# Which biaxial strain in the (001) plane gives Na2GeO3 (Cmc2_1) the band gap we want?

At which biaxial strain in the (001) plane does the band gap of Na2GeO3 (Cmc2_1) reach 2.989 eV, to within 0.004 eV? Calculations with PBEsol in VASP can answer that. Here the choice is restricted: a run can be set up at 0, +0.75, +1.5 and +2.25 %, but nowhere else.

To begin with, a calculation at 0 % yields 3.040 eV. With the first run at a limit of the range and its value too high, the remaining candidates all lie on one side. Trying +1.5 % next gives 2.987 eV. Close enough: the search is complete. Strictly, interpolation between the runs suggests 2.989 eV is hit at about +1.443 %.